To find out at which pressure the band gap of SO2 (Aea2) equals 2.32 eV to within 0.05 eV, a series of PBEsol+D3(BJ) calculations was run in GPAW 26.7.0. For the structures, I used geometries that had been relaxed earlier with HSE06+D3. Only the settings 0, 1.5, 3 and 6 GPa were available for the runs.

Starting at 0 GPa, the calculation returns 2.87 eV. Run one used an end setting and came out too high. That leaves settings on one side only. Next is 3 GPa, which gives 2.31 eV. As this falls within the allowed deviation from 2.32 eV, the search stopped here, having taken two runs in total. Interpolation between the runs places exactly 2.32 eV at roughly 2.95 GPa.